**Finding the biaxial strain in the (100) plane that gives CsPbBrCl2 (P4/mmm) a chosen density**

For CsPbBrCl2 (P4/mmm) we are looking for the biaxial strain in the (100) plane that gives a density of 4.29 g/cm³, with a tolerance of 0.01 g/cm³. The calculations use MACE-MPA-0 in MACE. The list of possible settings is short: -3, -2, -1 and 0 %. Nothing outside that list can be run.

We begin at 0 %, which gives 4.09 g/cm³. The result is too low. It helps to recall that stretching a crystal usually lowers its density. Following that, we try -1 %, which gives 4.16 g/cm³. The linear estimate from the last two runs is about -2.9 %. We take -3 %, the nearest setting we have, which gives 4.29 g/cm³. That falls within the tolerance, so we are done.

Every run mentioned so far appears in the table below, earliest first.

\begin{tabular}{lr}
\hline
strain (\%) & density (g/cm³) \\
\hline
0 & 4.09 \\
-1 & 4.16 \\
-3 & 4.29 \\
\hline
\end{tabular}